# Screening crystals that contain aluminium for a target longitudinal speed of sound

A longitudinal speed of sound of 6.657 km/s, with a tolerance of 0.100 km/s, is to be found among 9 crystals that contain aluminium. Each candidate is calculated separately with r2SCAN in the unnamed plane-wave code.

For each candidate, the mean atomic mass is already available:

| candidate | mean atomic mass (u) |
|---|---|
| TiAlCuW (F-43m) | 80.56 |
| Al5CuWMo (P4/mmm) | 59.78 |
| TiAlC2 (P4/mmm) | 24.72 |
| AlGaHgSe2 (C2/m) | 91.05 |
| AlIn2Sb3 (P-3m1) | 103.65 |
| Al3In3Sb2AsP3 (Pmm2) | 69.73 |
| AlAg (WC type) | 67.43 |
| NbAl6W (Cmmm) | 54.83 |
| TiAlIr (I4mm) | 89.02 |

Earlier results for crystals that contain aluminium indicate that those with a higher mean atomic mass mostly have a lower longitudinal speed of sound, and the choice was guided by this.

The first candidate is NbAl6W, for which a longitudinal speed of sound of 6.916 km/s is obtained. To bring the result down, Al5CuWMo was tried, having a higher mean atomic mass of 59.78 u. It gives 6.793 km/s. A linear estimate from the last two results places the target near a mean atomic mass of 65.25 u. The closest remaining candidate is AlAg, at 67.43 u, which gives 4.785 km/s. The search is concluded without a match. Based on the results so far and the selection rule used, the sought crystal should have a mean atomic mass between 59.78 u and 67.43 u, but none of the untried candidates falls in that range. The closest result, 6.793 km/s, was obtained for Al5CuWMo.